For ScAl3 (Cu3Au type), the biaxial strain in the (001) plane giving a mean nearest-neighbour distance of 2.908 Å (within 0.002 Å) is determined by a series of PBE runs in GPAW 26.7.0. Calculations are available for -1.5, -0.75, 0, +0.75 and +1.5 % only.

The search is started at 0 %, which gives 2.903 Å.
The result is too low, and stretching a crystal usually moves its atoms apart. The next setting is therefore +1.5 %, for which 2.914 Å is obtained.
A straight line through the last two runs reaches the target at about +0.68 %. The nearest available setting, +0.75 %, gives 2.909 Å.
The target of 2.908 Å is met within the tolerance, and the search is stopped.